The task is to find the pressure at which H2C5S2N2 (P2_1/c) has a density of 2.22 g/cm³, to within 0.02 g/cm³. I use HSE06+D3 in VASP for the runs. The available settings are 0, 2, 4 and 6 GPa. I cannot run the calculation at any other value.

My first run is at 0 GPa and gives 1.73 g/cm³. The value so far is too low. Since pressure raises the density, I moved to 2 GPa, which gave 1.97 g/cm³. A linear estimate from the last two runs puts the target near 4.1 GPa, so I run at 4 GPa, the closest setting available. It gives 2.11 g/cm³. Drawing a straight line through the last two points, I expect the target at about 5.6 GPa. The run at 6 GPa, the nearest setting, gives 2.22 g/cm³. This result is close enough to the target of 2.22 g/cm³, and I end the search after four runs.